# Screening films with (100) faces for a target ionisation energy

Calculations with r2SCAN in the unnamed code are used to identify which of 10 films with (100) faces has an ionisation energy of 5.246 eV, within 0.080 eV. The candidates are treated one at a time. Earlier calculations provide the band gap for each candidate, as given in the following table.

```json
[
  {"candidate": "In3AsP2(100)", "crystal structure": "Imm2", "film": "6.3 Å", "band gap (eV)": 0.860},
  {"candidate": "Mg2SnO4(100)", "crystal structure": "Pbam", "film": "10.4 Å", "band gap (eV)": 2.449},
  {"candidate": "In3SbAsP(100)", "crystal structure": "Imm2", "film": "6.5 Å", "band gap (eV)": 0.430},
  {"candidate": "SiGeO4(100)", "crystal structure": "Cmmm", "film": "9.2 Å", "band gap (eV)": 3.416},
  {"candidate": "ThSeO(100)", "crystal structure": "P4/nmm", "film": "4.0 Å", "band gap (eV)": 3.213},
  {"candidate": "HfO2(100)", "crystal structure": "P4_2/nmc", "film": "19.5 Å", "band gap (eV)": 4.316},
  {"candidate": "LaTaO4(100)", "crystal structure": "I-4m2", "film": "8.0 Å", "band gap (eV)": 3.931},
  {"candidate": "BaZrO3(100)", "crystal structure": "I4/mcm", "film": "9.0 Å", "band gap (eV)": 4.077},
  {"candidate": "LaBC(100)", "crystal structure": "I4mm", "film": "8.0 Å", "band gap (eV)": 0.578},
  {"candidate": "Al2CuAgTe4(100)", "crystal structure": "I-42m", "film": "15.2 Å", "band gap (eV)": 0.881}
]
```

In earlier results for films with (100) faces, the band gap and the ionisation energy mostly rise together: a larger band gap goes with a higher ionisation energy. This is used to select candidates.

The first candidate is In3SbAsP(100), whose ionisation energy comes out as 4.874 eV.

This is too low, so a crystal with a larger band gap is taken next: In3AsP2(100), whose band gap is 0.860 eV. It gives 5.318 eV.

This identifies the crystal sought, after two runs.